### Tuning the band gap of AlSb (zinc blende) by thickness of a film with (110) faces

We seek the thickness of a film with (110) faces that brings the band gap of AlSb (zinc blende) to 0.53 eV. The tolerance is 0.01 eV. Calculations use PBE in SIESTA. We used structures relaxed with PBEsol. Calculations are available only at 6.5, 10.9, 15.2 and 19.6 Å.

A first run at 6.5 Å yields 0.00 eV.

The search began at an end of the available settings. That result falls short of the target. The next candidate is 15.2 Å, on the only side left. It yields 0.53 eV.

This value is close enough to 0.53 eV. The search is complete after two runs.